Which of 12 crystals that contain aluminium has a Young's modulus of 72.38 GPa, within 0.60 GPa? We calculate the Young's modulus for one candidate at a time, with GFN1-xTB in tblite 0.8.0.

For each candidate, earlier calculations provide the mean nearest-neighbour distance. We list these values below.

| candidate | structure | mean nearest-neighbour distance (Å) |
|---|---|---|
| Al6GaAs6P | Cm | 2.405 |
| AlGa2As2P | C2 | 2.423 |
| Al4GaAs4P | R3m | 2.410 |
| AlGaInAs3 | Cc | 2.426 |
| Al3GaIn6P10 | C2 | 2.489 |
| AlGa5As3P3 | Pm | 2.430 |
| Al2In3AsP4 | Cm | 2.440 |
| Al6AsP5 | P-4m2 | 2.400 |
| Al5As2P3 | I-4m2 | 2.393 |
| Al8As5P3 | Amm2 | 2.387 |
| Al2AsP | I-42d | 2.389 |
| Al5Ga3As7P | Cm | 2.417 |

Among crystals that contain aluminium, a larger mean nearest-neighbour distance mostly goes with a lower Young's modulus, as earlier results show. This guides our next pick. We start with AlGa5As3P3. The result is 81.01 GPa. This is too high. So we pick a crystal with a larger mean nearest-neighbour distance: Al2In3AsP4, with 2.440 Å. It gives 72.55 GPa. This crystal meets the target. No further calculation is needed.